The aim is to find which of 11 crystals of space group P2/m has a longitudinal speed of sound of 3.4 km/s, to within 0.2 km/s. The longitudinal speed of sound is calculated for one candidate at a time with PET-OMAD-S in UPET. Each candidate's mean nearest-neighbour distance is already known from earlier work and is given in the table below.

\begin{tabular}{lr}
\hline
candidate & mean nearest-neighbour distance (Å) \\
\hline
GeSn3 & 2.6693 \\
VW3Si8 & 2.5582 \\
Cd6Te5Se & 2.9205 \\
NbVMo2 & 2.6692 \\
NbW3Si8 & 2.6126 \\
Ti3Ta2NbC6 & 2.1610 \\
Y4Sb2AsP & 2.8971 \\
BaCaMg4As4 & 2.7548 \\
Ge8Se5S3 & 2.7267 \\
TaW3Si8 & 2.6111 \\
TiNbC2 & 2.1653 \\
\hline
\end{tabular}

Earlier results for crystals of space group P2/m show that those with a larger mean nearest-neighbour distance mostly have a lower longitudinal speed of sound, which guides the choice of candidate.

First, NbVMo2 is calculated: 5.6 km/s.

The value is above the target. The next candidate has a larger mean nearest-neighbour distance: Cd6Te5Se, at 2.9205 Å, which gives 3.4 km/s.

This is the crystal being sought, so the search ends here.